**Crystals of four elements with a given volume per atom**

This entry searches 13 crystals of four elements for a volume per atom of 15.81 Å³ within 0.60 Å³. Each candidate is calculated in turn with r2SCAN in VASP.

Known values of mean atomic mass for all candidates:

| candidate | mean atomic mass (u) |
|---|---|
| GaB2SbP2 (P3m1) | 46 |
| TiTaNbSi3 (I4mm) | 68 |
| ZnHgPbS3 (C2) | 95 |
| AlFe6SnC2 (Fm-3m) | 50 |
| LaSc2SbO6 (R32) | 45 |
| V4Fe4BiSb3 (P-43m) | 83 |
| YTaPb2O6 (Pmm2) | 78 |
| Ta5V2SiC6 (R3m) | 79 |
| AlGa2In2Sb5 (C222_1) | 100 |
| Ti2FeNiO6 (R3) | 31 |
| Hf2NbVN4 (P-6m2) | 70 |
| Zr2WMoN4 (Cm) | 65 |
| ZnSnTeSe (P4/mmm) | 98 |

In earlier results for crystals of four elements, those whose mean atomic mass is higher mostly have a larger volume per atom. The selection follows this rule, restricted to crystals of four elements.

First candidate: Zr2WMoN4, giving 11.15 Å³.

The next candidate, Ta5V2SiC6, has a higher mean atomic mass of 79 u and gives 11.44 Å³.

The result falls short of the target. Next is ZnHgPbS3, whose mean atomic mass is higher at 95 u, and it gives 23.25 Å³.

Drawing a straight line through the last two results gives a mean atomic mass near 85 u. V4Fe4BiSb3, with 83 u, is the closest left and gives 16.16 Å³.

The value lies within the tolerance, so this crystal is the answer to the search.